The goal is the biaxial strain in the (0001) plane that brings the density of Mo6PbS8 (R-3) to 6.091 g/cm³, within 0.020 g/cm³. We calculate with PET-OMat-S in UPET 0.3.1. For this question, the data set offers runs at -1.2, 0, +1.2 and +2.4 % and nowhere else.

We start at +1.2 % and obtain 5.869 g/cm³.

The current value is too low, and stretching a crystal usually lowers its density. The search therefore continues with −1.2 %, where it finds 6.088 g/cm³.

With this result inside the tolerance, the search is complete.